# Finding the biaxial strain in the (001) plane that sets the minimum direct gap of MgZn2O3 (C2/m)

For MgZn2O3 (C2/m), we search for the biaxial strain in the (001) plane that gives a minimum direct gap of 1.40 eV within 0.01 eV. The runs use PBEsol in CP2K. Calculations are available only at -1.5, -0.75, 0, +0.75 and +1.5 %.

We start at -0.75 %. This gives 1.45 eV. Too high so far. With one run, the way is unclear. We test -1.5 %, which gives 1.49 eV. Drawing a straight line through the last two results points to about +0.19 %. At the nearest setting, 0 %, the result is 1.40 eV. The result lies within the tolerance. The search ends after three runs.